Finding the strain along [001] under uniaxial stress that gives SiGe5N8 (Pm) a target minimum direct gap

This brief looks for the strain along [001] under uniaxial stress at which SiGe5N8 (Pm) has a minimum direct gap of 2.562 eV, to within 0.006 eV. The calculations use PBE+D3 and are run with VASP. The crystal structures had been relaxed with PBEsol before these calculations. For reference, the available settings are -0.75, 0, +0.75 and +1.5 %, and no others.

The first run, at +1.5 %, gives 2.438 eV. Since the first run already used the outermost setting and fell short, only one side of the range is left to try. With +0.75 %, the value comes out at 2.488 eV. Continuing in the same direction, the next run is at 0 %, with a result of 2.529 eV. From the last two runs, a linear estimate gives roughly −0.60 %. The next run is at −0.75 %, the nearest available setting, with a result of 2.564 eV. The value is now close enough to 2.562 eV, and the search ends after four runs.